## Thickness of a film with (10-10) faces needed for the target density of states near the Fermi level of NiMoP2 (P6_3/mmc)

Using r2SCAN in the unnamed code, we search for the thickness of a film with (10-10) faces at which the density of states near the Fermi level of NiMoP2 (P6_3/mmc) equals 0.485 states/eV per atom within 0.009 states/eV per atom. Before these calculations, all structures had been relaxed with PBE. The available settings are limited to 5.8, 8.7, 11.6 and 14.5 Å.

We start at 5.8 Å and obtain 0.591 states/eV per atom. Since the first run, at an extreme setting, came out too high, settings on only one side are left. Next: 11.6 Å, giving 0.416 states/eV per atom.

Since the target falls between 5.8 Å and 11.6 Å, we try 8.7 Å and get 0.491 states/eV per atom. This is within tolerance of the target, so the search ends.